# Finding the strain along [100] under uniaxial stress that gives NbOsO4 (Cmmm) the wanted volume per atom

For NbOsO4 (Cmmm), we search for the strain along [100] under uniaxial stress that gives a volume per atom of 11.408 Å³, within 0.008 Å³. Each run uses PBE in the unnamed code. Only -1, 0, +1 and +2 % are available as settings for the runs.

The first run, at 0 %, gives 11.446 Å³.

With the value too high, we turn to −1 %, because stretching a crystal usually gives it more volume. This run gives 11.403 Å³.

With this result inside the tolerance, the search is complete.

To hit 11.408 Å³ exactly, interpolation between the runs points to about −0.88 %.